## Which of the crystals of three elements has the minimum optical phonon frequency we want

We have 8 crystals of three elements and want the one whose minimum optical phonon frequency is 121 cm⁻¹, within 3 cm⁻¹. Each candidate gets its own MACE-MPA-0 calculation in MACE, one after another.

To start with, this is the bulk modulus of each candidate from earlier calculations:

| candidate | bulk modulus (GPa) |
|---|---|
| ZnRuAs2 (R3m) | 64 |
| FeCo3B4 (Cm) | 246 |
| ZrSn3S8 (R-3m) | 37 |
| Al4Ni3Pt (Pm) | 158 |
| MnFe5Co4 (P4/mmm) | 179 |
| BaLaBi (I4/mmm) | 26 |
| NbRuSi (half-Heusler) | 242 |
| Fe3Co3Ni4 (P4mm) | 192 |

Among earlier results for crystals of three elements, those with a higher bulk modulus mostly have a higher minimum optical phonon frequency, so that is what guides the choice here.

1. Our first pick is ZnRuAs2. It comes out at 45 cm⁻¹.
2. The value is too low. The next choice is therefore MnFe5Co4, which has a higher bulk modulus of 179 GPa, and its result is 91 cm⁻¹.
3. We're below the target, so we pick FeCo3B4, whose bulk modulus of 246 GPa is higher. That gives 121 cm⁻¹.

This is the one we wanted, and the search ends after three runs.